## Search over strain along the line at right angles to a shortest lattice vector under uniaxial stress for a chosen band gap of AlCuTe2 (single layer)

At which strain along the line at right angles to a shortest lattice vector under uniaxial stress does the band gap of AlCuTe2 (single layer) come to 2.06 eV, within 0.04 eV? The search answers this with GLLB-SC calculations in GPAW. Before these calculations, all structures were relaxed with PBEsol. Calculations are available only at 0, +1.5, +3 and +6 %.

Run 1 is at +3 % and gives 1.87 eV.

This is below the target. A second point is needed to see the trend. At +6 % the value is 1.43 eV.

By a straight line through the last two results, the target lies at about +1.7 %. Of the available settings, +1.5 % is nearest. It yields 2.08 eV.

This value is close enough to the target. The search is complete.

For reference, the following table gives every run in the order in which it was made.

| strain (%) | band gap (eV) |
|---|---|
| 3 | 1.87 |
| 6 | 1.43 |
| 1.5 | 2.08 |